Biaxial strain in the (0001) plane and the minimum optical phonon frequency of MgZnO2 (P3m1)

PBEsol calculations in VASP 6.6.1 locate the biaxial strain in the (0001) plane that gives MgZnO2 (P3m1) a minimum optical phonon frequency of 137.7 cm⁻¹, within 0.7 cm⁻¹. We can run calculations only at 0, +1, +2 and +3 %.

The first run, at 0 %, gives 131.0 cm⁻¹. The search opens at the extreme end of the range, and the result there is too low. That leaves settings on one side only. We run +2 % next and obtain 138.0 cm⁻¹. This lies within the tolerance around the target of 137.7 cm⁻¹, so the search stops after two runs.